Finding a crystal with a wanted change in volume per atom among point defects in crystals that contain arsenic

Target: a change in volume per atom of -1.6 %, within 0.2 %, among 15 point defects in crystals that contain arsenic. Candidates are computed one by one using PBEsol in VASP 6.6.1. Earlier calculations give the distance to the site's neighbours of each candidate:

```
candidate   crystal structure                      defect  mean distance to neighbours (Å)
GaInAsP                  P3m1  Zn-doped, cell of 32 atoms                             2.39
Na3AsSe3                  R3c  Ge-doped, cell of 28 atoms                             2.40
Al2AsP                  P-4m2                      25% Te                             2.70
Al4As3P                  Pmm2                    12.5% Pb                             2.75
Mg3AsP                   Pmm2  Al-doped, cell of 30 atoms                             2.49
In4SbAs3                  R3m                      25% Cd                             2.75
Ga3InAs3P                  Pm  Te-doped, cell of 32 atoms                             2.76
Ga2InSb2As               P3m1  Pb-doped, cell of 24 atoms                             2.85
Ga3AsP2                  P3m1  Fe-doped, cell of 24 atoms                             2.22
Al3GaAs2P2                 Pm  Pb-doped, cell of 32 atoms                             2.70
Ga4SbAs3                  R3m  Te-doped, cell of 32 atoms                             2.71
In5As2P3                  R3m  Ge-doped, cell of 30 atoms                             2.58
GaAlAs2                  P3m1  Mg-doped, cell of 32 atoms                             2.54
MgZnSi2As4                I-4                    12.5% Ga                             2.44
AlGaAsN                  P3m1                     11.1% S                             2.35
```

Earlier results show that, for point defects in crystals that contain arsenic, the change in volume per atom is mostly larger when the distance to the site's neighbours is larger. This guides which candidate comes next.

We start with Ge-doped Na3AsSe3, which gives 0.4 %.

Too high. Next is AlGaAsN with 11.1% S, with the smaller distance to the site's neighbours of 2.35 Å, giving -0.3 %.

By a straight line through the last two results, the target lies at a distance to the site's neighbours of about 2.26 Å. The closest remaining crystal, Fe-doped Ga3AsP2 (2.22 Å), gives -1.8 %.

That matches -1.6 % within tolerance, and this crystal is the one looked for, found after three runs.